Finding the biaxial strain in the (001) plane that gives ScGaSiGeO7 (P1) the wanted volume per atom

At which biaxial strain in the (001) plane does the volume per atom of ScGaSiGeO7 (P1) reach 11.149 Å³, within 0.020 Å³? To answer this, we ran PBEsol calculations in the unnamed plane-wave code. We only have calculations at -3, -2, -1 and 0 %, so those are the settings to choose from.

The first run, at −2 %, gives 11.023 Å³. The value so far is too low. Since stretching a crystal usually gives it more volume, the next setting to try is −1 %, which gives 11.160 Å³.

That is within the tolerance, so the search stops here. An interpolation between the runs puts the exact value of 11.149 Å³ at about −1.08 %.